### Which of the crystals of three elements meets the volume per atom requirement

Among 14 crystals of three elements, the task is to find one with a volume per atom of 17.422 Å³, within 0.600 Å³. The volume per atom is calculated with HSE06 in the unnamed code, one candidate at a time.

The table below lists the mean atomic mass of each candidate, which is already known.

```
candidate     structure  mean atomic mass (u)
Zr3AlN             Cmcm                 62.93
Sc6AsN5            P31m                 34.56
Ca2SF2            P-3m1                 30.04
SrCo2O3            Cmmm                 42.25
V6CN2             P-31m                 38.41
SiGe3Sn2           Imm2                 80.57
Ti3NbGe2           I4mm                 63.63
Zn2HgTe3     I2_12_12_1                119.02
MgBeC      half-Heusler                 15.11
MgTiF6              R-3                 23.27
Al2AsP            P-4m2                 39.96
HfNiGe           P6_3mc                103.27
Sr3MgO4           Pm-3m                 43.90
NbAl6Mo          P4/mmm                 43.84
```

In earlier results for crystals of three elements, the mean atomic mass and the volume per atom mostly rise together, so that a higher mean atomic mass tends to mean a larger volume per atom. The candidates are picked with this in mind.

Starting with V6CN2, the calculated volume per atom is 10.243 Å³. This is too low, so the next candidate has a higher mean atomic mass: SiGe3Sn2, whose mean atomic mass is 80.57 u. It gives 26.013 Å³. A straight line through the last two results puts the target at a mean atomic mass of about 57.60 u. Of the candidates left, Zr3AlN comes nearest, at 62.93 u, and it gives 17.325 Å³. The result lies within the tolerance, which makes this the crystal the search set out to find.